This search covers 13 crystals that contain indium. The target is a bulk modulus of 95.7 GPa, within 5.0 GPa, calculated with MACE-MPA-0 in MACE for one candidate at a time. Earlier calculations give the mean nearest-neighbour distance of each candidate, listed below.

| candidate | structure | mean nearest-neighbour distance (Å) |
|---|---|---|
| InB4Sb4P | I-4 | 2.203 |
| In2AgAuO4 | P-6m2 | 2.129 |
| ZrZn2In | P4/mmm | 2.956 |
| YSc2InN4 | P4mm | 2.249 |
| Al2InAsP2 | Cm | 2.431 |
| AlInO3 | R3m | 1.954 |
| Ga3InP4 | Cm | 2.409 |
| Al2Ga2InSb5 | R3m | 2.697 |
| LiMg2In2Pd3 | P-4m2 | 2.797 |
| Al3InO6 | R32 | 1.907 |
| Al3InSb3N | R3m | 2.271 |
| GaIn3As4 | P3m1 | 2.611 |
| In2PN | P-4m2 | 2.308 |

Previous calculations on crystals that contain indium show a tendency for the bulk modulus to be lower when the mean nearest-neighbour distance is larger, and this informs the selection.

1. First, In2AgAuO4 is calculated, giving 102.3 GPa.
2. As the value is above the target, InB4Sb4P is tried next, having a larger mean nearest-neighbour distance (2.203 Å). It yields 92.5 GPa.

This lies within the tolerance of the target, and the crystal is the one looked for. The search ends after two runs.